For Zn3Ge2 (P4/mbm), we search for the pressure at which the change in volume per atom equals −6.22 % within 0.50 %. All runs use PBE in GPAW. The set of possible settings consists of 4, 8, 12 and 16 GPa and nothing in between.

We begin with 12 GPa. The result is −13.66 %. Since the value is too low and the direction unknown, we add a run at 4 GPa. It returns −6.03 %. That is close enough to the target −6.22 %, and the search ends. It takes two runs in total. Interpolating between the runs, exactly −6.22 % would occur at about 4.20 GPa.